For Y2O3 (P-3m1), what pressure gives a volume per atom of 13.051 Å³ within 0.040 Å³? Calculations with SevenNet-0, done in SevenNet, will tell us. Keep in mind that the search is limited to the settings 0, 2.5, 5 and 10 GPa, because runs can only be carried out at these.

A first run at 0 GPa returns 13.915 Å³. The result so far is too high. Since pressure lowers the volume per atom, the next setting should lie on the side that corrects this, so we ran 5 GPa, which gave 13.448 Å³. The last two runs define a straight line, and it meets the target at about 9.3 GPa. Since 10 GPa is the nearest setting we can use, we run there and find 13.042 Å³. This meets the target within the tolerance, and the search stops here. All together, three runs were made.

All runs mentioned so far appear below, listed in the order they were made.

| pressure (GPa) | volume per atom (Å³) |
|---|---|
| 0 | 13.915 |
| 5 | 13.448 |
| 10 | 13.042 |